We want the biaxial strain in the (001) plane at which Pb6Te3SeS2 (Pmmm) has a mean nearest-neighbour distance of 3.1250 Å, give or take 0.0020 Å, and find it with HSE06 in the unnamed code. We can run calculations at -1.5, -0.75, 0, +0.75 and +1.5 % and at no other settings.

At 0 %, the first value obtained is 3.1326 Å. As stretching a crystal usually moves its atoms apart, and the result so far is too high, -0.75 % is tried next. It yields 3.1243 Å. This meets the target of 3.1250 Å within the tolerance, so no further runs are needed.